The aim is to find the thickness of a film with (010) faces that brings the band gap of Zn2SeS (Cm) to 2.648 eV, within 0.050 eV. This is done by a sequence of calculations with LDA in SIESTA. The crystal structures had been relaxed beforehand with PBEsol. The settings open to calculation are restricted to 3.9, 5.8, 7.8 and 9.7 Å.

The starting point is 3.9 Å, for which 3.413 eV is found. The first run was made at the outermost setting available, and the value it gave lies above the target. Only settings on one side therefore remain, and the next run is made at 5.8 Å, which gives 2.800 eV.

The target has been approached but not reached, and the next run is accordingly made further on, at 7.8 Å. The result is 2.637 eV. Since this falls within the tolerance, the search is complete, three runs having been made.